**Finding the biaxial strain in its plane that gives NbS2 (single layer) a target work function**

We look for the biaxial strain in its plane at which NbS2 (single layer) has a work function of 6.080 eV, within 0.005 eV, and run PBEsol calculations in VASP to find it. A run is possible at 0, +1, +2 and +3 %, and at no setting in between or beyond.

At +1 %, the first calculation yields 6.115 eV.

The result exceeds the target. To learn which way to move, we add a run at 0 % and get 6.081 eV. This value falls within the tolerance of the target, so the search ends here after two runs.